### Searching among crystals that contain nitrogen for a crystal with a chosen elastic constant C44

The search covers 9 crystals that contain nitrogen and looks for an elastic constant C44 of 47.5 GPa, allowing 4.0 GPa. Candidates are calculated singly with r2SCAN, using VASP.

As a starting point, the workflow draws on earlier calculations of the volume per atom, listed here for every candidate.

<table>
<tr><th>candidate</th><th>structure</th><th>volume per atom (Å³)</th></tr>
<tr><td>HfNF</td><td>half-Heusler</td><td>11.2</td></tr>
<tr><td>InBPN</td><td>P3m1</td><td>13.9</td></tr>
<tr><td>BN</td><td>wurtzite</td><td>5.9</td></tr>
<tr><td>HfCr3N4</td><td>Pm-3m</td><td>9.9</td></tr>
<tr><td>Hf2SN2</td><td>P-3m1</td><td>14.1</td></tr>
<tr><td>Y2GaN3</td><td>I4/mmm</td><td>13.3</td></tr>
<tr><td>GaIn2N3</td><td>P3m1</td><td>14.2</td></tr>
<tr><td>Al3AsPN</td><td>P3m1</td><td>17.5</td></tr>
<tr><td>YSc4N5</td><td>I4/m</td><td>12.1</td></tr>
</table>

For crystals that contain nitrogen, a larger volume per atom has mostly been found together with a lower elastic constant C44 in earlier results. The search uses this to decide which candidate to calculate next.

For Y2GaN3, the first crystal calculated, the elastic constant C44 is 117.0 GPa. This is too high, so the next candidate should have a larger volume per atom. The choice is GaIn2N3, whose volume per atom is 14.2 Å³, and it gives 54.5 GPa. Since the result lies above the target, a crystal with a larger volume per atom is taken next: Al3AsPN, at 17.5 Å³, which gives 45.1 GPa. The result matches the target of 47.5 GPa within the tolerance, so the search stops with this crystal.